## The mean nearest-neighbour distance of crystals of space group P3m1 and the search for a target value

The aim was to find, among 13 crystals of space group P3m1, a crystal with a mean nearest-neighbour distance of 1.9621 Å within 0.0300 Å. Calculations used RPBE in GPAW, one candidate after another.

The table lists the mean atomic mass of each candidate, which was already known.

| candidate | mean atomic mass (u) |
|---|---|
| Pb2SbCl | 143 |
| Cd2TeSe | 108 |
| Hg2TeSe | 152 |
| SiPb3 | 162 |
| Si5C | 25 |
| MgZnO2 | 30 |
| InAlN2 | 42 |
| Ga2BSbP2 | 56 |
| AuPd3SnBi | 141 |
| Ga2SbAs | 84 |
| ScInN2 | 47 |
| Zn2TeSe | 84 |
| Si4GeSn | 51 |

For crystals of space group P3m1, earlier results show that the mean nearest-neighbour distance is mostly larger where the mean atomic mass is higher. The search made use of this.

The first candidate is SiPb3. Its mean nearest-neighbour distance is 2.8318 Å. To lower the result, we chose InAlN2, whose mean atomic mass is lower (42 u). This gives 1.9824 Å. It is therefore the crystal we were looking for. The search took two runs.